From a set of 13 crystals that contain molybdenum, a crystal with a density of 7.20 g/cm³ is sought, with a tolerance of 0.10 g/cm³. The density is computed for one candidate at a time using PBE+D3(BJ) in VASP 6.6.1.

The table below gives the known mean atomic mass of every candidate.

| candidate | structure | mean atomic mass (u) |
|---|---|---|
| MoSe2 | R3m | 84.63 |
| Mo4Se3 | R-3m | 88.67 |
| WMoTe2S2 | Cm | 99.85 |
| TaMo3Se8 | P-6m2 | 91.71 |
| WMoSe4 | P-6m2 | 99.28 |
| Zr2MoSnS8 | P3m1 | 54.47 |
| Mo4Te3 | R-3m | 109.51 |
| TaMoSe4 | C2/m | 98.80 |
| Mo2TeS3 | Cm | 69.28 |
| Mo2Sn2Se7S | P3m1 | 84.51 |
| Mo4Te3SeS4 | P3m1 | 81.15 |
| Mo3Te2S4 | Cm | 74.59 |
| WMoP2Cl2 | P-6m2 | 68.77 |

Previous calculations on crystals that contain molybdenum show a tendency for the density to be higher when the mean atomic mass is higher. This tendency informs the choice of the next candidate.

The search begins with Mo2TeS3. Its density is calculated to be 6.04 g/cm³. Since the result falls short of the target, the next candidate should have a higher mean atomic mass. Mo4Te3SeS4, at 81.15 u, is selected and yields 6.76 g/cm³. A straight line through the last two results places the target at a mean atomic mass of about 88.40 u. Of the remaining candidates, Mo4Se3 comes closest, at 88.67 u, and gives 8.77 g/cm³. A linear estimate from the two most recent results puts the target near a mean atomic mass of 82.80 u. The nearest remaining candidate is Mo2Sn2Se7S (84.51 u), which yields 6.43 g/cm³. The straight line through the two latest results reaches the target at a mean atomic mass near 85.88 u. MoSe2, whose mean atomic mass of 84.63 u is the closest among those left, gives 7.14 g/cm³. This crystal is therefore the one sought, and the search ends after five runs.